We searched 11 films with (11-20) faces for a surface energy of 0.48 J/m² (within 0.03 J/m²). The surface energy of each candidate was computed in turn with PET-MAD-S 1.6+D3(BJ) in UPET 0.3.1. Each candidate's mean nearest-neighbour distance is already available from earlier calculations, and we list these values here.

```
candidate          crystal structure    film  mean nearest-neighbour distance (Å)
VAlC2(11-20)                     R3m   8.1 Å                               1.8617
Al3GaAsP3(11-20)                 R3m   3.9 Å                               2.3035
AlGa2InSb4(11-20)               P3m1  11.0 Å                               2.6579
In2AsP(11-20)                    R3m   4.2 Å                               2.5217
GaAlAs2(11-20)                  P3m1   6.0 Å                               2.4224
HgCdTe2(11-20)                   R3m   7.0 Å                               2.7835
Sc2SeC(11-20)                   P3m1   5.7 Å                               2.1908
Al2GaP3(11-20)                  P3m1   7.8 Å                               2.3249
AlGaIn2P4(11-20)                P3m1  10.1 Å                               2.4023
Na2PdC2(11-20)                 P-3m1   6.7 Å                               1.8930
ZnGaPS(11-20)                    R3m   7.6 Å                               2.2953
```

We are guided by earlier results for films with (11-20) faces, in which a larger mean nearest-neighbour distance mostly came with a lower surface energy.

The search starts with VAlC2(11-20), which gives 2.31 J/m².

Since the value is too high, the next candidate should have a larger mean nearest-neighbour distance. We chose HgCdTe2(11-20), with 2.7835 Å, and found 0.37 J/m².

A straight line through the last two results puts the target at a mean nearest-neighbour distance of about 2.7312 Å. Of the candidates left, AlGa2InSb4(11-20) comes nearest, with 2.6579 Å, and it gives 0.61 J/m².

In short, the search comes up empty. Judging by the results so far and the rule we followed, the wanted crystal should have a mean nearest-neighbour distance between 2.6579 Å and 2.7835 Å, but the candidates not yet computed all lie outside this range. The closest value we obtained was 0.37 J/m², for HgCdTe2(11-20).